The target was an in-plane stress of 4.88 GPa for CrTeC (Pmn2_1), within 0.50 GPa, reached by varying the biaxial strain in the (010) plane. The calculations used PBE in VASP 6.6.1. Runs were possible only at -2, -1, +1 and +2 %.

Run 1 was made at +1 % and gave 2.41 GPa. It is known that more stretching needs more tensile stress. Because the current value was too low, +2 % was chosen next. It gave 4.72 GPa. That met the target of 4.88 GPa within the tolerance, which closed the search.